The volume per atom of Fe3Te2Se (P4mm) as a function of strain along [100] under uniaxial stress

At which strain along [100] under uniaxial stress does the volume per atom of Fe3Te2Se (P4mm) come to 19.178 Å³, within 0.010 Å³? We answer this with calculations using PBE+D3(BJ) in VASP. Only the settings -3, -1.5, 0, +1.5 and +3 % were available for the calculations.

Starting with 0 %, we get 19.295 Å³.

The value so far is too high. Since stretching a crystal usually gives it more volume, the next setting should lie on the side that corrects this, so we try -3 %, which gives 19.179 Å³. The result is within the tolerance, so the search is complete after two runs in total.